This section describes how I searched for the strain along [001] under uniaxial stress at which the birefringence of BN (zinc blende) equals 0.0137 within 0.0020, with calculations at the PBEsol level in VASP 6.6.1. Only -1, 0, +1 and +2 % can be used as settings.

I started at 0 %, which gives 0.0000.
The first result lies below the target. To find out which way to go, I made a second run at +1 % and obtained 0.0130.
The value is within the tolerance, so the search was complete after two runs.